For TaNbAsP (Imm2), the biaxial strain in the (001) plane giving a mean nearest-neighbour distance of 2.5820 Å (within 0.0020 Å) is determined by a series of PBE runs in GPAW. Calculations are available for -2, -1, 0, +1 and +2 % only.

Starting at +1 %, a value of 2.5743 Å is obtained. So far the value is too low. +2 % is tried next, since stretching a crystal usually moves its atoms apart. It gives 2.5827 Å. This is within the tolerance, and the search is ended. An interpolation between the runs gives about +1.92 % as the setting for exactly 2.5820 Å.